Finding the biaxial strain in the (0001) plane that gives BeF2 (P3_121) a chosen band gap

At which biaxial strain in the (0001) plane does the band gap of BeF2 (P3_121) come to 8.402 eV, within 0.009 eV? The following runs with PBEsol in VASP 6.6.1 settle this. Only the settings -0.75, 0, +0.75 and +1.5 % can be used for runs.

A first run at 0 % yields 8.373 eV. The result lies below the target. A second run at +1.5 % is needed to find the direction, and it gives 8.290 eV.

A linear estimate based on the last two runs points to about -0.52 %. At -0.75 %, the closest setting available, we obtain 8.419 eV. The search ends without a setting inside the tolerance. The target of 8.402 eV falls between the results of -0.75 % and 0 %, two neighbouring settings, but neither lands close enough. The better of them is -0.75 %, at 8.419 eV. Linear interpolation between the two results gives about -0.47 % for the target.